Here the task is to find which strain along [100] under uniaxial stress gives Zn2Cd3HgS6 (Cm) a minimum direct gap of 1.26 eV, within 0.01 eV, and RPBE calculations in SIESTA do the work. Before any of this, the structures had been relaxed with a different method, r2SCAN. We're limited here, because the only settings available for a run are -1.2, 0, +1.2 and +2.4 %.

First we try 0 %. That gives 1.30 eV.

That is too high, and from a single run we can't tell which way to move, so the second run goes at +1.2 %. It gives 1.26 eV.

That is close enough, and with two runs made the search is finished.